We ask which of 15 crystals of space group Pm-3n has a transverse speed of sound of 3.00 km/s, within 0.06 km/s, and calculate the transverse speed of sound one candidate at a time with PET-OMAD-S in UPET 0.3.1.

Each candidate already has a calculated volume per atom, shown in the table.

```
candidate  volume per atom (Å³)
V3Ir                      13.21
V3Pt                      13.42
Ta3Au                     17.34
Nb3Rh                     16.68
Ti3Hg                     16.75
Hf3Ge                     19.44
Nb3Au                     17.32
Mo3Si                     14.35
Nb3Os                     16.75
Ti3Sb                     17.09
Zr3Sn                     21.48
Ta3Sb                     17.98
V3Ge                      13.00
Cr3Sn                     13.22
V3Au                      13.87
```

The search draws on earlier results for crystals of space group Pm-3n, in which the transverse speed of sound is mostly lower where the volume per atom is larger.

Zr3Sn comes first and gives 2.07 km/s. Too low. The next candidate, Nb3Au, has a smaller volume per atom (17.32 Å³) and yields 2.20 km/s. Since the value lies below the target, we choose a smaller volume per atom and calculate V3Au (13.87 Å³), which gives 2.58 km/s. The result falls short of the target. We therefore pick V3Ge, whose volume per atom is smaller at 13.00 Å³, and obtain 3.13 km/s. A linear estimate from the last two results suggests a volume per atom of about 13.21 Å³. Among those left, V3Ir is nearest, at 13.21 Å³. Its result is 3.20 km/s. Contrary to the rule of thumb, V3Ir takes the value further from the target. The volume per atom alone does not decide the outcome, and we continue. Since the value lies above the target, we choose a larger volume per atom and calculate V3Pt (13.42 Å³), which gives 3.04 km/s. With this result the search finds its crystal and stops after six runs.